Among 13 crystals of space group R3m that contain selenium, one with a maximum zone-centre phonon frequency without LO shift of 195.83 cm⁻¹, within 6.00 cm⁻¹, is sought. Each candidate gets its own PET-OMat-S+D3(BJ) calculation in UPET.

Each candidate is listed with its mean atomic mass, which is already known.

| candidate | mean atomic mass (u) |
|---|---|
| YBiSe2S | 97.58 |
| Al2TeSe | 65.13 |
| Ga4Se3S | 68.48 |
| In2TeSe | 109.05 |
| Ga2TeSe | 86.50 |
| Zn3HgSeS3 | 71.49 |
| Sb2TeSe2 | 105.81 |
| BiSbSe3 | 113.53 |
| MgZn4Se4S | 63.38 |
| GaInSe2 | 85.62 |
| ZnSnSe2 | 85.51 |
| ScSb3Te3Se3 | 102.99 |
| GaSbTeSe2 | 95.41 |

The choice follows earlier results for crystals of space group R3m that contain selenium: those with a higher mean atomic mass mostly have a lower maximum zone-centre phonon frequency without LO shift. First candidate: Ga2TeSe, with a maximum zone-centre phonon frequency without LO shift of 284.29 cm⁻¹. Since the value is too high, In2TeSe is tried next for its higher mean atomic mass of 109.05 u. It gives 207.73 cm⁻¹. The last two results give a linear estimate of about 112.56 u for the mean atomic mass. Among the remaining crystals BiSbSe3 is closest, at 113.53 u. It gives 196.31 cm⁻¹. This is the crystal sought, and the search ends.